**Finding the biaxial strain in the (001) plane at which FeS (P4/nmm) reaches a target mean nearest-neighbour distance**

We look for the biaxial strain in the (001) plane that brings the mean nearest-neighbour distance of FeS (P4/nmm) to 2.1613 Å (tolerance 0.0005 Å), using PBE+D3(BJ) in VASP. Runs are possible only at -1, -0.5, 0, +0.5 and +1 %.

Starting at 0 %, the calculation returns 2.1578 Å.

Because stretching a crystal usually moves its atoms apart, a value that is too low calls for a step toward +0.5 %. That run yields 2.1599 Å.

The linear estimate from the last two runs is about +0.83 %. We run at +1 %, the closest available setting, and get 2.1623 Å.

+0.5 % and +1 % sit next to each other in the list of settings. Their results enclose 2.1613 Å, but each misses it by more than the tolerance. The search stops here with +1 % as the closest, at 2.1623 Å. A straight line between the two points crosses the target near +0.79 %.